## Pressure needed for a chosen change in volume per atom in Ti2NbAlC2 (P3m1)

Which pressure brings the change in volume per atom of Ti2NbAlC2 (P3m1) to −3.9 %? We accept results within 0.3 %. Each run is done with SevenNet 0.13.0 at the SevenNet-0 level. Only the settings 3, 6, 9 and 12 GPa are available for runs.

The first run, at 3 GPa, gives −1.7 %. The opening run used one end of the settings. Its value is above what we want. Only the settings on one side can help now. With 9 GPa, the result is −4.8 %. Drawing a straight line through the last two results gives about 7.3 GPa. The next run is at 6 GPa, the nearest option. The result is −3.3 %. None of the available settings hits the target of −3.9 %. It sits between the results for the adjacent settings 6 GPa and 9 GPa. Both are outside the tolerance. Of the two, 6 GPa is closer, with −3.3 %. Linear interpolation reaches the target at about 7.2 GPa.